The task is to find the thickness of a hydrogen-capped film with (10-10) faces that brings the ionisation energy of Si (P6_3/mmc) to 4.68 eV, within 0.01 eV, using LDA in CP2K 2026.2. Before any of these calculations, the crystal structures had been relaxed with PBE, which is another method. Before guessing, remember that the setting can only be 6.7, 10, 13.3 and 16.7 Å, because those are the runs we are able to do.

At 10 Å, the first calculation comes out at 4.54 eV. That's too low, and from one run we can't tell which way to move, so the next run is at 13.3 Å. It gives 4.47 eV. We stepped away from the target there. On the other side, at 6.7 Å, the result is 4.68 eV. Close enough to 4.68 eV, and the search ends after three runs.